Here we search for one setting. What strain along [100] under uniaxial stress brings the uniaxial stress of Al8Ni5Cu2Ir (Cmmm) to 1.15 GPa? We accept any result within 0.20 GPa. The runs use VASP 6.6.1 with PBEsol. We can only run the calculation at a fixed set of settings. These are -2.4, -1.2, +1.2 and +2.4 %.

The first run is at -1.2 %. It gives -1.12 GPa.

Physics tells us that more stretching needs more tensile stress. The value is too low, so we step to +2.4 %. The result is 1.25 GPa.

That is within the tolerance, so the search ends.